The question was at which strain along [11-20] under uniaxial stress the transverse strain of Ga3InSe4 (P3m1) reaches 0.17 %, to within 0.04 %. I've tried to answer it with PBE+D3(BJ) calculations in GPAW 26.7.0. The calculations can only be run at -1.5, -0.75, +0.75 and +1.5 %.

I started at +0.75 %, which gave -0.19 %. So far the value had come out too low. As a crystal that is stretched in one direction usually shrinks across it, the sensible next step was -1.5 %, and that run gave 0.37 %. Going by a straight line through the two most recent runs, the target should lie near -0.70 %. I used the nearest available setting, -0.75 %, which gave 0.19 %. That falls within the tolerance, so no further runs were needed.